Finding the share of Se replaced by S that gives ZrSe2 (CdI2 type) the required band gap

Target: a band gap of 1.7 eV for ZrSe2 (CdI2 type), within 0.1 eV. Setting varied: share of Se replaced by S. Method: HSEsol in VASP. Before these calculations, all structures had been relaxed with HSE06+D3. Keep in mind that the calculations are available at 0, 25, 50, 75 and 100 % and at no other settings.

Run 1 is at 50 % and yields 1.1 eV. That is too low, and a single run does not tell us which way to move. A second run at 0 % gives 0.9 eV.

The last step went the wrong way, so the next run is at 75 %, on the other side. It gives 1.4 eV. The direction was right, but the step was too short. The next run, further on at 100 %, gives 1.7 eV. That result is close enough to the target, and the search ends.